The search looks among 12 crystals that contain silicon for one with a band gap of 5.90 eV, within 0.10 eV. Candidates are calculated one by one with revPBE in GPAW 26.7.0. Structures used here come from an earlier relaxation with PBEsol. The table lists the known mean atomic mass of every candidate.

| candidate | mean atomic mass (u) |
|---|---|
| NiPd3Pt2Si3 (Pm) | 95 |
| Ge2SiN4 (Pm) | 33 |
| Co3RuSi8 (Pmmm) | 42 |
| Si3C (P3m1) | 24 |
| TiVSi2Ge2 (C2) | 50 |
| Si4Ge5Sn (Cm) | 59 |
| Si5Sn3 (P-43m) | 62 |
| SiO2 (Fddd) | 20 |
| Ta2NiPtSi2 (P2_1/m) | 112 |
| SiGe (zinc blende) | 50 |
| In2SiGeO7 (Cm) | 40 |
| Si2GeSn3N8 (Pm) | 43 |

The choice among crystals that contain silicon is guided by earlier results. Within crystals that contain silicon, a higher mean atomic mass mostly comes with a smaller band gap.

A first calculation for Si5Sn3 yields 0.57 eV.

With the value too low, the next candidate is SiO2, with a lower mean atomic mass (20 u). It yields 5.92 eV.

This is the crystal sought. The search took two runs.